The aim is to establish, by SevenNet-0 calculations in SevenNet 0.13.0, the thickness of a film with (11-20) faces at which the surface energy of CoPtO2 (R-3m) equals 0.586 J/m² to within 0.001 J/m². The settings that can be calculated are 4.2, 5.6, 7 and 8.4 Å. Values in between cannot be run.

The first run, at 4.2 Å, gives 0.724 J/m². Because the first setting was at the edge of the range and its value was too high, the remaining settings all lie in one direction. 5.6 Å follows and returns 0.589 J/m². The step helped but did not go far enough. The next run, at 8.4 Å, gives 0.552 J/m². The target lies between the results at 5.6 Å and 8.4 Å, so the next run was at 7 Å, between them. It gives 0.587 J/m². The result is within tolerance of the target of 0.586 J/m², and the search closes here.